Crystals of three elements screened for a given maximum zone-centre phonon frequency without LO shift

The maximum zone-centre phonon frequency without LO shift was to come to 136 cm⁻¹, within 20 cm⁻¹, for one of 14 crystals of three elements. The candidates were calculated singly with PET-MAD-S 1.6 in UPET.

For each candidate the mean nearest-neighbour distance was known from earlier calculations, as listed in the following table.

```
candidate  structure  mean nearest-neighbour distance (Å)
ZrTi7S8        P-6m2                                 2.49
ZrTaSi2       Pmc2_1                                 2.52
InAuSb2          R3m                                 2.71
MgTiO3           R-3                                 1.90
BaHfS3          P3m1                                 2.67
Ga7Sb3P4          Cm                                 2.42
NaCuBr2       P4/mmm                                 2.80
ZnSnAs2         P3m1                                 2.52
Cd2AsI          R-3m                                 2.89
Hf3MoC4         R-3m                                 2.26
YSc2N3        P4/mmm                                 2.25
HfTiN2        P4/nmm                                 2.11
Si4CN3          Cmmm                                 2.06
NbW2Si6         C2/m                                 2.62
```

For crystals of three elements, a larger mean nearest-neighbour distance had mostly gone with a lower maximum zone-centre phonon frequency without LO shift in earlier results, and this was used to decide which candidate to try.

For Hf3MoC4, the first candidate, the maximum zone-centre phonon frequency without LO shift came out as 681 cm⁻¹. The value was above the target. A larger mean nearest-neighbour distance was needed, and Cd2AsI, at 2.89 Å, gave 138 cm⁻¹. This was the crystal that was sought, and the search stopped after two runs.